The question here is which biaxial strain in the (0001) plane gives BaSb2O6 (P-31m) a density of 5.63 g/cm³, within 0.01 g/cm³, and we settled it with r2SCAN calculations in the unnamed code. The available runs are restricted to -1.2, 0, +1.2 and +2.4 %, and intermediate settings were not computed.

At 0 %, the starting point, the result is 5.55 g/cm³. The value so far is too low, and since stretching a crystal usually lowers its density, the next run moved to -1.2 %, which gave 5.63 g/cm³. With this the target of 5.63 g/cm³ is met within the tolerance, and the search is complete.